Problem: which of 10 crystals of space group P-43m that contain chlorine has an effective electron mass of 0.479 mₑ, to within 0.010 mₑ? We calculate the effective electron mass with PBEsol in VASP, one candidate at a time.

The table below lists the band gap for each candidate, taken from earlier calculations.

| candidate | band gap (eV) |
|---|---|
| Cu4ICl3 | 0.61 |
| Ba4Cl5F3 | 5.46 |
| Ca4Cl5F3 | 5.10 |
| Cu3AgCl4 | 0.42 |
| Na3LiCl4 | 4.94 |
| Cu4Br3Cl | 0.47 |
| Cu4BrCl3 | 0.53 |
| Cu4NCl | 0.87 |
| Sr4Cl7F | 4.90 |
| Cu4I3Cl | 0.90 |

Among crystals of space group P-43m that contain chlorine, a larger band gap has so far mostly gone with a larger effective electron mass. This guides the choice of the next candidate. The first calculation, for Cu4I3Cl, gives 0.162 mₑ. With the value too low, the next choice is Ca4Cl5F3, which has a larger band gap of 5.10 eV and gives 0.611 mₑ. The value exceeds the target. Next is Sr4Cl7F, with a smaller band gap, namely 4.90 eV. The calculation gives 0.421 mₑ. As the value falls short of the target, the next candidate is chosen with a larger band gap. This is Na3LiCl4 (4.94 eV), which yields 0.483 mₑ. This is the crystal that meets the target of 0.479 mₑ, so the search is complete.